We look for the share of Hf replaced by Nb at which the lattice parameter b of ZrHfZn2 (P4mm) reaches 4.15 Å within 0.01 Å, and answer this with PBE calculations in VASP 6.6.1. Only the settings 0, 33.3, 66.7 and 100 % are open to calculation.

We start at 66.7 % and obtain 4.20 Å.

Since the result is too high and one run does not fix the direction, a second run follows at 100 %. It gives 4.15 Å.

The result of 4.15 Å at 100 % satisfies the target, and we end the search after two runs.